Searching among crystals that contain hafnium for a given formation energy

Task: among 10 crystals that contain hafnium, find one with a formation energy of −3.07 eV/atom ± 0.10 eV/atom. Each candidate is calculated separately with r2SCAN in GPAW. The table gives the known mean atomic mass of every candidate.

\begin{tabular}{lrr}
\hline
candidate & structure & mean atomic mass (u) \\
\hline
Hf3TaSi8 & C222 & 78 \\
Hf2WGeO8 & P2 & 62 \\
Zr3Hf3C4 & P3m1 & 86 \\
KHf2InO6 & P4/mmm & 61 \\
HfTiNb2Si4 & Pm & 66 \\
ZrHfTi2O8 & Cm & 41 \\
BaHfAl2O6 & I-42m & 47 \\
HfTiCN & P4/mmm & 63 \\
HfNbN2 & C2 & 75 \\
ZrHf7Si8 & Pmmm & 98 \\
\hline
\end{tabular}

In earlier results for crystals that contain hafnium, mean atomic masses and formation energies mostly rise together: a higher mean atomic mass, a higher formation energy. The selection follows this trend.

First run: Hf2WGeO8, giving −2.73 eV/atom. Above the target. Next is KHf2InO6, whose mean atomic mass is lower at 61 u, with a result of −2.69 eV/atom. KHf2InO6 breaks the rule of thumb: its result lies further from the target, so more than the mean atomic mass plays a part. Since that is too high, BaHfAl2O6, with a lower mean atomic mass of 47 u, is next. Result: −3.12 eV/atom. It meets the target −3.07 eV/atom, and the search ends with this crystal.